The task was to identify, among 9 crystals with the wurtzite structure, a crystal with a band gap of 2.4 eV ± 0.1 eV. I calculated candidates one by one using revPBE in GPAW. For every candidate, the mean atomic mass was known beforehand. It is listed below.

```
candidate  mean atomic mass (u)
MgO                        20.2
GaP                        50.3
InBi                      161.9
BeO                        12.5
InAs                       94.9
AlSb                       74.4
InSb                      118.3
SiGe                       50.4
SnC                        65.4
```

For crystals with the wurtzite structure, earlier results show that a higher mean atomic mass mostly goes with a smaller band gap, and I choose the next candidate on that basis.

I started with SiGe and obtained 0.4 eV. The result is below the target. Next came BeO, with a lower mean atomic mass of 12.5 u, which gave 7.2 eV. The two latest results, joined by a straight line, point to a mean atomic mass of roughly 39.3 u. I chose GaP, whose mean atomic mass of 50.3 u is closest, and got 1.3 eV. Since the value falls short of the target, I took MgO, whose mean atomic mass is lower at 20.2 u. The result was 3.4 eV. I stopped after four runs without finding the crystal. Given the search rule and my results, its mean atomic mass should lie between 20.2 u and 50.3 u, and every untried candidate falls outside that range. The best I reached was 3.4 eV for MgO.